Aim: find the biaxial strain in the (001) plane at which Fe14CoNi (Cmmm) has a maximum atomic spin moment of 2.38 μB, within 0.01 μB, using PBEsol in GPAW. Settings are limited to -1, 0, +1 and +2 %.

The first run, at 0 %, gives 2.40 μB. This is above the target. With a single run the direction is unclear, so -1 % is tried next: 2.38 μB. This is within tolerance of the target, so the search ends.